**Locating a crystal of a given substitution energy among tin-doped crystals**

We ask which of 9 tin-doped crystals has a substitution energy of 5.414 eV, within 0.200 eV, and calculate the substitution energy one candidate at a time with PET-OMat-S in UPET.

The table below lists the distance to the site's neighbours of every candidate from earlier calculations.

| candidate | crystal structure | defect | mean distance to neighbours (Å) |
|---|---|---|---|
| In2BiSb | – | Sn-doped, sheet, cell of 24 atoms | 3.1730 |
| Si3GeC2 | Pm | Sn-doped, cell of 24 atoms | 2.4458 |
| NaAlSi | Cmme | Sn-doped, −1% biaxial strain in the (110) plane, cell of 24 atoms | 2.7941 |
| SiGe | Imm2 | Sn-doped, cell of 30 atoms | 2.5877 |
| MgTa2O6 | P4_2/mnm | Sn-doped, cell of 36 atoms | 2.0783 |
| Ga2SbAs | R3m | Sn-doped, cell of 32 atoms | 2.6130 |
| ZrTiPt2Si2 | Pmn2_1 | Sn-doped, cell of 24 atoms | 2.7699 |
| GaP | wurtzite | Sn-doped, +0.75% biaxial strain in the (0001) plane, cell of 36 atoms | 2.5261 |
| Au4PbBi | I-4m2 | Sn-doped, −0.8% biaxial strain in the (001) plane, cell of 24 atoms | 3.3800 |

Among tin-doped crystals, a larger distance to the site's neighbours mostly goes with a lower substitution energy, according to earlier results. The search uses this to pick the next candidate. Sn-doped Ga2SbAs comes first and gives 0.564 eV. Too low. The next candidate, Sn-doped MgTa2O6, has a smaller distance to the site's neighbours (2.0783 Å) and yields 6.075 eV. The result exceeds the target. We therefore pick Sn-doped Si3GeC2, whose distance to the site's neighbours is larger at 2.4458 Å, and obtain 1.713 eV. The screening stops at this point. For the target of 5.414 eV, the results so far and the guiding rule call for a distance to the site's neighbours between 2.0783 Å and 2.4458 Å. None of the candidates still untried lies in that interval. Of the crystals computed, Sn-doped MgTa2O6 comes closest, with 6.075 eV.